One candidate at a time, CHGNet 0.3.0 calculations in the chgnet package give the density of 12 crystals that contain sulfur, with the aim of reaching 2.8 g/cm³ within 0.2 g/cm³. The table below gives the known mean atomic mass of each candidate.

| candidate | mean atomic mass (u) |
|---|---|
| LiGaSeS (I2_12_12_1) | 47 |
| Hf2S3O (P2_1) | 78 |
| Mg6Te2SeS3 (P31m) | 48 |
| MgGa2Se2S2 (C2) | 55 |
| TiSO (half-Heusler) | 32 |
| Mn2SeSO8 (Amm2) | 29 |
| Zn2SeS (P3m1) | 60 |
| Cd2SeS (P-4m2) | 84 |
| MgSO (R3m) | 24 |
| Mg3ZnS4 (P-43m) | 33 |
| Sn8SeS7 (P2/m) | 78 |
| Hg2SeS (P-4m2) | 128 |

Earlier results for crystals that contain sulfur show that those with a higher mean atomic mass mostly have a higher density. This guides the choice of the next candidate.

Starting with Cd2SeS, the calculation gives 5.0 g/cm³. This is above the target, and LiGaSeS is chosen next for its lower mean atomic mass of 47 u. It yields 3.5 g/cm³. The last two results, joined by a straight line, point to a mean atomic mass of about 30 u. Running Mn2SeSO8 (29 u), the nearest remaining, gives 3.6 g/cm³. Against the rule of thumb, Mn2SeSO8 took the result further from the target. The mean atomic mass is therefore not all that matters, and the search proceeds. With the value too high, a candidate with a lower mean atomic mass follows. MgSO, whose mean atomic mass is 24 u, gives 2.8 g/cm³. The search ends here, as this crystal is the one that was looked for.